## Screening crystals of space group Cm by effective electron mass

Here I try to find, out of 14 crystals of space group Cm, one whose effective electron mass is 0.199 mₑ within 0.010 mₑ. Each candidate is calculated separately with PW91 in SIESTA. The geometries used here had been relaxed with PBE in advance.

The table gives the minimum direct gap of each candidate, taken from earlier calculations.

```
candidate   minimum direct gap (eV)
In2Cd3GeO8                    0.442
Si3Sn2C5                      1.682
Ga3InO6                       1.566
ScGa3O6                       2.431
Si9Ge5                        0.984
Ge2SnTe2Se                    0.438
MgZnO2                        1.977
AlGa4As5                      0.455
AlGa2As3                      0.564
AlInO3                        1.526
MgZnSn2O6                     1.673
Zn2Cd2HgS5                    1.038
AlGa3O6                       2.415
ZnSn2PbO6                     2.003
```

My choice was guided by earlier results for crystals of space group Cm. In these, a larger minimum direct gap mostly comes with a larger effective electron mass.

Starting with AlGa3O6, I obtain an effective electron mass of 0.259 mₑ. The result is too high. I move to a smaller minimum direct gap and try ZnSn2PbO6 (2.003 eV), which gives 0.432 mₑ. Contrary to the rule of thumb, ZnSn2PbO6 took the value further from the target. The minimum direct gap clearly does not decide everything, and I go on. To bring the value down, I pick AlGa4As5, with a smaller minimum direct gap (0.455 eV), and get 0.028 mₑ. A straight line through the last two results puts the target at a minimum direct gap of about 1.110 eV. Of the remaining candidates, Zn2Cd2HgS5 comes nearest (1.038 eV), and it gives 0.117 mₑ. From a straight line through the last two points, the target should lie at a minimum direct gap of about 1.575 eV. Among the remaining crystals, Ga3InO6 at 1.566 eV is closest. It gives 0.198 mₑ. With this result, the search is complete. This is the crystal I was after.